### Finding the number of layers that gives InSe (C2/m) a chosen electron affinity

The number of layers is adjusted until the electron affinity of InSe (C2/m) lies within 0.020 eV of 4.180 eV. Each run uses PBE+D3(BJ) as implemented in GPAW 26.7.0. The calculations are available only at the following settings: 1, 2, 3 and 4 layers.

The search begins at 2 layers, which gives 4.000 eV. The value falls short of the target. A second setting, 3 layers, is tried to see how the result responds. It gives 4.134 eV. A larger step in the same direction is needed. The run at 4 layers gives 4.188 eV. The target was 4.180 eV, and this result lies within the tolerance. The search therefore ends.